Calculations with PBE, run in CP2K, are used to find the thickness of a film with (110) faces that brings the electron affinity of Cs2PbCl6 (Fm-3m) to 5.404 eV, allowing 0.030 eV either way. Any answer has to come from a short list, since runs are available at 3.8, 7.7, 11.5 and 15.3 Å and nowhere in between.

A first calculation at 7.7 Å comes out at 5.804 eV. So far the value is too high, and with a single run there is no telling which direction helps. At 11.5 Å, the second run gives 5.975 eV.

The last change made matters worse, so we switch to the other side and run at 3.8 Å. The result is 5.405 eV. This falls within the tolerance of the target, and the search ends after three runs.

Below, the runs are listed one by one, in the same order as they were performed.

| thickness (Å) | electron affinity (eV) |
|---|---|
| 7.7 | 5.804 |
| 11.5 | 5.975 |
| 3.8 | 5.405 |